This search asks at which biaxial strain in the (0001) plane MgZnO2 (R3m) reaches a band gap of 1.59 eV, within 0.01 eV. ABINIT 10.8.3 with WC supplies the values. The crystal structures come from an earlier relaxation with PBE. The available runs use 0, +1, +2 and +3 %, and nothing lies in between.

Starting at +1 %, we find 1.56 eV. Too low, and with only one run we cannot yet choose a direction. At +3 %, the second run yields 1.50 eV. From a straight line through the last two points, the target lies at about 0.0 %. The nearest setting, 0 %, gives 1.58 eV. The result falls within the tolerance, which completes the search.